This search looks for the strain along [11-20] under uniaxial stress that brings the volume per atom of Hf3CrMo2N6 (P3m1) to 10.50 Å³, within 0.01 Å³, using PBEsol in the unnamed code. We can run at -2, -1, 0, +1 and +2 %, nothing in between.

A first calculation at 0 % yields 10.54 Å³.

Next run: -1 %, chosen because the value is too high and stretching a crystal usually gives it more volume. It gives 10.48 Å³. The target of 10.50 Å³ is bracketed by -1 % and 0 %, adjacent settings whose results both fall outside the tolerance. The nearer one is -1 % (10.48 Å³). By straight-line interpolation the target would be reached at about -0.7 %.